# Zr2HfTiO8 (Pmm2): adjusting pressure to reach a set band gap

The band gap of Zr2HfTiO8 (Pmm2) should come to 1.83 eV, within 0.01 eV. The pressure that achieves this is sought with LDA in SIESTA. Runs are possible only at 0, 3, 6 and 12 GPa.

The first run, at 0 GPa, gives 1.76 eV. Run one took an extreme setting and fell short. Settings on one side are all that is left. Trying 6 GPa gives 1.81 eV. Right direction, too short a step. Moving on to 12 GPa gives 1.86 eV. With 6 GPa and 12 GPa adjacent and the target of 1.83 eV between their results, the search can go no further. Each misses the tolerance. The closer one is 6 GPa, giving 1.81 eV. A line through both results meets the target at about 8.4 GPa.